For Al2O3 (R-3c), the task is to tune the biaxial strain in the (11-20) plane until the volume per atom is 8.414 Å³ to within 0.010 Å³. The calculations were done with rigid-ion Morse in LAMMPS 22 Jul 2025. For reference, the setup only allows runs at 0, +0.75, +1.5 and +2.25 %.

At 0 %, the first calculation comes out at 8.337 Å³. The value so far is too low. Since stretching a crystal usually gives it more volume, the next setting to try is +0.75 %, which gave 8.418 Å³. That sits within the tolerance of the target, so no further runs are needed. Total: two runs. Between the calculated settings, interpolation puts exactly 8.414 Å³ at around +0.713 %.